### Tuning the strain normal to the plane of Au8SO3 (P-42m) by varying the biaxial strain in the (001) plane

At which biaxial strain in the (001) plane does the strain normal to the plane of Au8SO3 (P-42m) come to 2.42 %, within 0.30 %? We answered this with PET-OMat-S calculations in UPET 0.3.1. Only -1.6, -0.8, +0.8 and +1.6 % are available as settings for the runs.

The run at -0.8 % gives 1.08 %.

It is known that a crystal that is stretched in a plane usually gets thinner across it. The result so far was too low, so the next setting was -1.6 %. This gave 2.49 %.

The search ends at -1.6 %, which gives 2.49 %. This took two runs.